At which biaxial strain in the (001) plane does the mean nearest-neighbour distance of KHg (P-1) reach 3.258 Å, within 0.002 Å? I answer this question with calculations using PBEsol in VASP. Calculations are available only at the following settings: -1.5, 0, +1.5 and +3 %.

A first calculation at 0 % yields 3.241 Å. It is known that stretching a crystal usually moves its atoms apart. With the current value too low, this points me towards +3 %, where the result is 3.262 Å. The results at 0 % and +3 % fall on either side of the target. A run at +1.5 %, between them, gives 3.258 Å. That is close enough to 3.258 Å, and the search is complete.